## Which of the crystals that contain platinum has the wanted minimum direct gap

A minimum direct gap of 3.3 eV, within 0.1 eV, is wanted from one of 11 crystals that contain platinum. Calculations with HSEsol in VASP test the candidates one after another. r2SCAN was used for the relaxation that preceded these calculations.

The mean atomic mass of every candidate is known in advance. It is listed below.

| candidate | mean atomic mass (u) |
|---|---|
| PtO (P4_2/mmc) | 105.54 |
| PtS (P4_2/mmc) | 113.57 |
| Hf2InPt2Sb (I-42d) | 163.95 |
| PtP2 (Pa-3) | 85.68 |
| PtAs2 (Pa-3) | 114.97 |
| PtSe (P4_2/mmc) | 137.03 |
| PtSnSeS3 (Ima2) | 81.49 |
| TiPt2SnS8 (C2/m) | 67.77 |
| K2PtCl4 (P4/mmm) | 59.30 |
| ZrPtSn2Se8 (C2/m) | 96.29 |
| ZrPtSn2S8 (C2/m) | 65.02 |

A guide for crystals that contain platinum: when the mean atomic mass is higher, the minimum direct gap is mostly smaller. Earlier results show this. The first candidate is PtS. Its minimum direct gap comes out as 1.7 eV. The result falls short of the target, so a lower mean atomic mass is needed. K2PtCl4 has 59.30 u and gives 3.3 eV. This crystal fits. No further candidate is needed.